# A crystal with a set mean nearest-neighbour distance among crystals that contain zirconium

Which of 9 crystals that contain zirconium has a mean nearest-neighbour distance of 2.0788 Å, within 0.0050 Å? The mean nearest-neighbour distance is calculated with PBE+U in the unnamed plane-wave code, one candidate at a time. For guidance, the mean atomic mass of each candidate is given here.

```
candidate	mean atomic mass (u)
BaSrZrTiO6 (F-43m)	46.00
Ce3ZrO8 (C2/c)	53.30
Sr2ZrSnO6 (P4/mmm)	48.12
Ca2ZrTiO6 (I4/m)	31.52
NaLaZrTiO6 (P2/m)	39.70
ZrSiO4 (F-43m)	30.55
Sr2ZrNbO6 (P4/mmm)	45.54
Ba2ZrTiO6 (Pmm2)	50.97
Sr2ZrTiO6 (I4/m)	41.03
```

Among crystals that contain zirconium, earlier results link a higher mean atomic mass to a larger mean nearest-neighbour distance in most cases. The search uses this.

The search starts with BaSrZrTiO6, which gives 2.1823 Å. A lower mean atomic mass should lower the result, so Sr2ZrTiO6 (41.03 u) follows and gives 2.1261 Å. Too high, so the search moves to a lower mean atomic mass and takes NaLaZrTiO6 (39.70 u), which yields 2.1122 Å. This is too high, so the next candidate has a lower mean atomic mass: Ca2ZrTiO6, at 31.52 u. It gives 2.0823 Å. This is the crystal the search was looking for.